Setting the volume per atom of ScGaN2 (R-3m) by means of biaxial strain in the (10-10) plane

The volume per atom of ScGaN2 (R-3m) depends on the biaxial strain in the (10-10) plane. The aim is a value of 10.572 Å³, within 0.010 Å³. The runs use r2SCAN in VASP. Calculations are available only at -0.5, 0, +0.5 and +1 %.

Run 1 is at 0 % and gives 10.441 Å³.
A result that is too low calls for a change of setting. The change is chosen because stretching a crystal usually gives it more volume. +0.5 % is taken next. It yields 10.508 Å³.
The straight line through the last two points gives +0.98 %. The nearest possible setting is +1 %. There the value is 10.574 Å³.
This value is close enough to the target. The search is complete.